**Determination of the pressure that yields a prescribed density in Ba2NbBiO6 (P4/mmm)**

Calculations with PBE in VASP are used to find the pressure for which Ba2NbBiO6 (P4/mmm) attains a density of 7.106 g/cm³, to within 0.020 g/cm³. The settings considered here are restricted to 0, 1.5, 3, 4.5 and 6 GPa.

At 0 GPa, a value of 6.868 g/cm³ is obtained. It is known that pressure raises the density. With the current value too low, the calculation was therefore repeated at 1.5 GPa, which yielded 6.957 g/cm³. From a straight line through the two most recent results, the target is expected at about 4.0 GPa. The run is made at 4.5 GPa, the nearest available setting, and gives 7.116 g/cm³. The result is therefore sufficiently close to the target of 7.106 g/cm³, and no further runs were needed.